Adjustment of pressure toward a set volume per atom for MgCoAu (Amm2)

The aim was to find the pressure at which the volume per atom of MgCoAu (Amm2) reached 15.370 Å³, within 0.070 Å³. Calculations with PBE in the unnamed code were used. Runs were possible only at 0, 2.5, 5 and 10 GPa.

At 0 GPa, the first run gave 15.795 Å³.

The last value came out too high. As pressure lowers the volume per atom, the appropriate side was clear, and 5 GPa produced 15.052 Å³.

The last two results, joined by a straight line, pointed to about 2.9 GPa. The nearest setting was 2.5 GPa, which gave 15.392 Å³.

This was close enough to 15.370 Å³ to end the search. In total it took three runs.